**The biaxial strain in the (0001) plane at which Al3Cu2 (P-3m1) reaches a given density**

The runs below search for the biaxial strain in the (0001) plane that gives Al3Cu2 (P-3m1) a density of 4.627 g/cm³, allowing 0.010 g/cm³ either way. They were done with PBEsol in VASP. Within this data set, results can only be looked up at -1.6, -0.8, 0, +0.8 and +1.6 %.

The first setting tried is 0 %, and the result is 4.751 g/cm³.

Because stretching a crystal usually lowers its density, a value that is too high tells us which side to search next. The next setting is +0.8 %, with a result of 4.692 g/cm³.

A linear estimate from the last two runs gives about +1.68 %. The next run is therefore at +1.6 %, the nearest available setting, and the result is 4.633 g/cm³.

That lies close enough to the target of 4.627 g/cm³, so no further runs are needed.

Below, the runs described in this section are gathered in one table, kept in the order in which they were made.

| strain (%) | density (g/cm³) |
|---|---|
| 0 | 4.751 |
| 0.8 | 4.692 |
| 1.6 | 4.633 |